For 12 point defects in crystals that contain selenium, the aim was to find one with a change in volume per atom of −1.8 %, within 0.1 %. The change in volume per atom was obtained one candidate at a time, with PBE in the unnamed plane-wave code. For each candidate the distance to the site's neighbours was known beforehand from earlier calculations, as shown in the following table.

```
candidate	crystal structure	defect	mean distance to neighbours (Å)
RbCa2AsSe	I-4m2	Cl-doped, cell of 25 atoms	2.7379
Zn2TeSe	P-4m2	Cl-doped, cell of 32 atoms	2.6913
Cd2TeSe	R3m	I-doped, cell of 28 atoms	3.1289
Cd6TeSe5	P3m1	In-doped, cell of 36 atoms	2.7558
CdSe	wurtzite	Te-doped, cell of 36 atoms	2.8223
Cd2SeS	Pm	Bi-doped, cell of 32 atoms	2.8546
Pb6Te2SeS3	P2/m	In-doped, cell of 24 atoms	3.1065
Sn4Te2SeS5	Cm	25% I	3.2313
Zn2Cd2SeS3	P3m1	N-doped, cell of 32 atoms	2.0540
InCuSe2	P-4m2	Zn-doped, cell of 32 atoms	2.5018
Cd2Hg3Te3Se2	Cm	P-doped, cell of 30 atoms	2.5236
MnZn4Se5	R3m	Ga-doped, cell of 30 atoms	2.5607
```

Among point defects in crystals that contain selenium, earlier results indicate that the change in volume per atom is mostly larger where the distance to the site's neighbours is larger. This served as a guide in the search.

The first candidate taken was N-doped Zn2Cd2SeS3, and its change in volume per atom came out as −3.3 %. Too low, so the search moved to a larger distance to the site's neighbours, choosing Zn-doped InCuSe2 at 2.5018 Å. It gave −1.8 %. The tolerance is met, so this is the crystal that was being looked for.